An effective hole mass of 1.188 mₑ, within 0.070 mₑ, is sought among 10 crystals of four elements. Candidates are calculated one after another with LAK in VASP. The calculations used structures relaxed beforehand with r2SCAN.

The following table shows the band gap for each candidate, taken from earlier calculations.

```
candidate           band gap (eV)
Al5InSb4As2 (P3m1)           0.97
NaLaZr2O6 (Pmma)             4.35
Nb2VSbO10 (Pm)               0.94
HfSn3Se4S4 (R3m)             0.83
BaSr2Ti3O9 (P-3m1)           2.40
In4GeP2Te (I-42m)            0.67
SiGeSn2O8 (Pmmm)             2.57
Ba2SrTi3O9 (P-3m1)           2.36
KLaZr2O6 (I-42m)             4.36
Lu2TaNbO8 (P2)               4.11
```

Earlier results for crystals of four elements suggest a rule. A larger band gap mostly comes with a larger effective hole mass. Candidates were chosen with this in mind.

The first candidate is KLaZr2O6. Its effective hole mass is 1.392 mₑ. This exceeds the target. Lu2TaNbO8 is chosen next, since its band gap of 4.11 eV is smaller. The result is 1.815 mₑ. For Lu2TaNbO8, the value went the wrong way. So the band gap alone does not decide the result. The search goes on. Since the value is above the target, the search moves to a smaller band gap. BaSr2Ti3O9, at 2.40 eV, yields 1.186 mₑ. This crystal is therefore the one sought.